I looked for the share of Zn replaced by Mg at which the transverse speed of sound of ZnAlSbTe (R3m) comes to 2.20 km/s, within 0.01 km/s, using PET-OMat-S+D3(BJ) in UPET. Settings other than 0, 33.3, 66.7 and 100 % cannot be run.

Run one, at 33.3 %: 2.24 km/s. The value lies above the target. To learn which way to go, a second run was made at 100 %, giving 2.12 km/s.

A straight line through the last two runs reaches the target at about 56 %. The nearest available setting is 66.7 %, which gives 2.20 km/s. That is within the tolerance of the target, so the search ends here.

Below is each run mentioned so far, in the sequence in which it was carried out.

| share replaced (%) | transverse speed of sound (km/s) |
|---|---|
| 33.3 | 2.24 |
| 100 | 2.12 |
| 66.7 | 2.20 |